Screening crystals that contain arsenic for a target band gap

The question here is which of 13 crystals that contain arsenic has a band gap of 0.883 eV, to within 0.050 eV. I calculated the band gap of the candidates one after another with rSCAN, using VASP. I took the crystal structures from earlier relaxations performed with r2SCAN.

The table below gives the known mean atomic mass of every candidate.

| candidate | mean atomic mass (u) |
|---|---|
| TaNbMo2As8 (Pm) | 88.76 |
| Ga2In2Sb3As (Pm) | 101.16 |
| Li7VAs4 (C2/c) | 33.27 |
| GaAs (wurtzite) | 72.32 |
| Al2In2Sb3As (Imm2) | 90.48 |
| NbMoAs4 (P2/m) | 81.42 |
| Al4GaSb2As3 (R3m) | 64.59 |
| Ba3AsPS8 (P3m1) | 59.57 |
| Al6Sb5As (Cm) | 70.47 |
| In4SbAs3 (Amm2) | 100.73 |
| SrPd2As2 (I4/mmm) | 90.06 |
| CdAs2 (I4_122) | 87.42 |
| Al3Ga3Sb5As (P3m1) | 81.15 |

For crystals that contain arsenic, previous results indicate that the band gap is mostly smaller when the mean atomic mass is higher. This guided my selection.

I started the search with TaNbMo2As8, whose band gap came out as 0.000 eV. That is too low. Moving to a lower mean atomic mass, I calculated Ba3AsPS8, whose mean atomic mass is 59.57 u, and found 1.697 eV. A linear estimate from the last two results places the target near a mean atomic mass of 73.57 u. The nearest remaining candidate is GaAs, with 72.32 u, which gave 0.900 eV. This crystal is therefore the one I was looking for.